**Which of the films that contain gallium has the required work function**

Which of 14 films that contain gallium has a work function of 4.15 eV, within 0.06 eV? To answer this, we calculate the work function of one candidate after another with PBE in VASP.

We begin from the values of mean nearest-neighbour distance found in earlier calculations, which are given for each candidate in the table.

| candidate | crystal structure | film | mean nearest-neighbour distance (Å) |
|---|---|---|---|
| La3Al2Ga3Sn(100) | – | 13 Å, Sn at the surface | 2.87 |
| Ga2Ni3Sb2(110) | C2/m | 10.9 Å | 2.42 |
| Al2GaAg2(001) | – | 10 Å, Ga at the surface | 2.70 |
| GaCo(110) | – | 12 Å, Ga at the surface | 2.46 |
| GaInAu(111) | – | 7 Å, In at the surface | 2.72 |
| GaInPt(110) | half-Heusler | 8.8 Å | 2.62 |
| GaCu3(0001) | P6_3/mmc | 6.4 Å | 2.62 |
| LaGa2Bi3(001) | – | 10 Å, Ga at the surface | 3.17 |
| ScGaInN3(100) | P2_1/m | 16.7 Å | 2.14 |
| HfVGa(001) | – | 7 Å, Ga at the surface | 2.66 |
| GaRu2P(100) | P2_1 | 4.8 Å | 2.36 |
| GaPd2(010) | Pnma | 8.2 Å | 2.55 |
| GaInN2(10-10) | R-3m | 4.6 Å | 1.99 |
| GaMoSi(0001) | P3_212 | 11.0 Å | 2.57 |

Earlier results for films that contain gallium show that those with a larger mean nearest-neighbour distance mostly have a smaller work function. This guides the choice of the next candidate.

1. The first candidate is La3Al2Ga3Sn(100). Its work function comes out as 3.20 eV.
2. The value lies below the target, which points to a crystal with a smaller mean nearest-neighbour distance. For GaRu2P(100), with 2.36 Å, the result is 4.60 eV.
3. A straight line through the last two results puts the target at a mean nearest-neighbour distance of about 2.52 Å. Of the remaining candidates, GaPd2(010) comes nearest (2.55 Å), and it gives 4.57 eV.
4. The value lies above the target, which points to a crystal with a larger mean nearest-neighbour distance. For Al2GaAg2(001), with 2.70 Å, the result is 4.17 eV.

This crystal is therefore the one sought, and the search ends here.